This search goes through 10 crystals of space group P-3m1 to find a minimum direct gap of 1.32 eV within 0.10 eV. The calculations use r2SCAN in the unnamed plane-wave code, one candidate at a time.

We list the volume per atom of the candidates in the table below. The values are taken from earlier calculations.

| candidate | volume per atom (Å³) |
|---|---|
| Ag3Br2Cl | 23.2 |
| ScGa2InO6 | 11.2 |
| Si2Ge | 21.0 |
| Sr3MgNb2O9 | 12.8 |
| BaCd2P2 | 25.7 |
| Sc2O3 | 11.0 |
| Ba3Zr2TiO9 | 14.1 |
| YScAl2O6 | 11.0 |
| Sc2GaN3 | 10.7 |
| SrCaO2 | 15.3 |

We rely on a trend found in earlier results for crystals of space group P-3m1. A larger volume per atom there mostly comes with a smaller minimum direct gap. This trend informs which candidate to try.

For Ag3Br2Cl, the first candidate, the minimum direct gap is 1.59 eV. The value lies above the target. The next choice is BaCd2P2, with a larger volume per atom of 25.7 Å³. It gives 1.22 eV. This crystal is the one that was sought. Its value matches the target of 1.32 eV within the tolerance.